**Finding the biaxial strain in the (0001) plane that gives AlGaCu2O4 (P-3m1) a chosen band gap**

For AlGaCu2O4 (P-3m1), we search for the biaxial strain in the (0001) plane that brings the band gap to 1.366 eV, allowing a deviation of 0.005 eV. All runs use PBEsol in VASP. Only the following settings are available for runs: -1, 0, +1 and +2 %.

Starting at -1 %, we find 1.392 eV. The result at the extreme setting exceeds the target, which leaves settings on a single side. Of these, +1 % is the next to run, and it returns 1.327 eV.

Drawing a straight line through the last two results, we expect the target near -0.2 %. We run at 0 %, the closest setting available, and obtain 1.365 eV. We have reached the target of 1.366 eV within the tolerance, which ends the search.